The band gap across crystals of three elements and the search for a target value

We ask which of 11 crystals of three elements has a band gap of 1.8 eV, within 0.1 eV, and calculate the band gap one candidate at a time with PBE in Quantum ESPRESSO 7.5. The structures come from a prior relaxation with LDA.

The following table lists the mean atomic mass, known beforehand for every candidate.

```
candidate,mean atomic mass (u)
ScGaO3 (R-3),32.54
SnAs2O7 (P2_1/c),38.05
Ti3MoN2 (Imm2),44.59
ZnGeN2 (Pna2_1),41.51
Al3InN4 (Pm-3m),31.47
TiGeO4 (Pmn2_1),30.75
Sc4InN5 (R-3m),36.47
ZnHgO2 (R3m),74.49
MgZnSe2 (P6_3mc),61.91
HfTi3Si4 (Pmma),54.30
PbTiO3 (P4mm),60.61
```

The search draws on earlier results for crystals of three elements, in which the band gap is mostly smaller where the mean atomic mass is higher.

For Ti3MoN2, the first candidate, we obtain a band gap of 0.0 eV. The value falls short, so we move to TiGeO4, with a lower mean atomic mass of 30.75 u. It returns 1.8 eV. That matches the target of 1.8 eV, and the search stops after two runs.